Using MACE-MPA-0 in MACE 0.3.16, we look for the biaxial strain in the (001) plane at which the density of Fe3Ni8Pt (Pmmm) equals 9.65 g/cm³ to within 0.03 g/cm³. Keep in mind that calculations are available only at -3, -1.5, 0, +1.5 and +3 %, so the answer has to be one of these settings.

A first run at 0 % gives 9.89 g/cm³. So far the result is too high. Recall that stretching a crystal usually lowers its density. Following that, we try +1.5 % next and obtain 9.76 g/cm³. The linear estimate through the last two runs is about +2.8 %. At +3 %, the nearest setting available, the result is 9.65 g/cm³. The target is met within the tolerance, and the search is complete.

The following table gathers every run from the steps above, in the order they were made.

```
strain (%)  density (g/cm³)
0                      9.89
1.5                    9.76
3                      9.65
```